This section describes a search for the biaxial strain in the (0001) plane that brings the band gap of In4Se3S (R3m) to 0.503 eV, with a tolerance of 0.020 eV. All runs use PBE+D3(BJ) in VASP. No setting other than -2.4, -1.6, -0.8 and 0 % can be used in a run.

The first run is made at 0 % and gives 0.212 eV. With the first run made at a limit of the range and its value too low, settings on only one side are left for consideration. -0.8 % is selected next. The result is 0.359 eV.

A linear estimate places the target at about -1.58 %. Since -1.6 % is the nearest setting available, the next run is made there, with a result of 0.508 eV. With this result inside the tolerance, the search is complete after three runs.